This search covers 12 crystals of space group R-3m. The aim is a volume per atom of 18.223 Å³, with a tolerance of 0.800 Å³, and the volume per atom is computed with SevenNet-0+D3(BJ) in SevenNet for one candidate at a time. The candidates and their known mean atomic mass are listed in the table.

| candidate | mean atomic mass (u) |
|---|---|
| ScGaN2 | 35.67 |
| KLaO2 | 52.50 |
| Sb2S3 | 67.94 |
| LaCuO2 | 58.61 |
| Bi2Te2Se | 150.43 |
| BaNiF6 | 38.75 |
| Sb2Se3 | 96.09 |
| KNa4AgSb2 | 60.31 |
| BaTl2O2 | 115.62 |
| Sb2Te3 | 125.26 |
| ScAlN2 | 24.99 |
| Sr2HN | 47.56 |

Among crystals of space group R-3m, a higher mean atomic mass has mostly gone together with a larger volume per atom in earlier results. That trend helps decide which candidate to try next.

The first candidate is Sb2Te3, and its volume per atom comes out as 31.346 Å³. The result is above the target, which points to a crystal with a lower mean atomic mass. Next is KLaO2 (52.50 u), giving 18.365 Å³. This crystal is the one we were looking for, so the search stops here.